# Biaxial strain in the (10-10) plane that gives SiC (wurtzite) the wanted strain normal to the plane

For SiC (wurtzite), the strain normal to the plane depends on the biaxial strain in the (10-10) plane. This search finds the biaxial strain in the (10-10) plane that gives a strain normal to the plane of 0.8 %, within 0.2 %. The calculations are done with CHGNet 0.3.0 in the chgnet package. Runs are possible only at the following settings: -1.5, -0.75, +0.75 and +1.5 %.

The first run is at +0.75 %. It gives -0.9 %. The value so far is too low. Since a crystal that is stretched in a plane usually gets thinner across it, the next setting is taken from the side this points to. That setting is -1.5 %. It gives 1.6 %. The last two results define a straight line. This line meets the target at about -0.78 %. The next run uses the nearest setting, -0.75 %, and gives 0.9 %. The target of 0.8 % is reached within the tolerance. The search stops after three runs.